# Adjusting strain along [010] under uniaxial stress to bring FeS2 (Pnnm) to a target density

For FeS2 (Pnnm) I look for the strain along [010] under uniaxial stress that brings the density to 4.884 g/cm³, give or take 0.007 g/cm³, using r2SCAN in VASP 6.6.1. Runs are possible at -1.2, 0, +1.2 and +2.4 % only, so I have to work with those points.

The first setting I try is -1.2 %. Result: 4.977 g/cm³. Stretching a crystal usually lowers its density. With the current value too high, that points me to 0 %, and the run there gives 4.929 g/cm³.

From a straight line through the last two runs the target should lie at about +1.1 %. At +1.2 %, the closest I can use, I get 4.880 g/cm³. This is close enough to 4.884 g/cm³, and the search ends.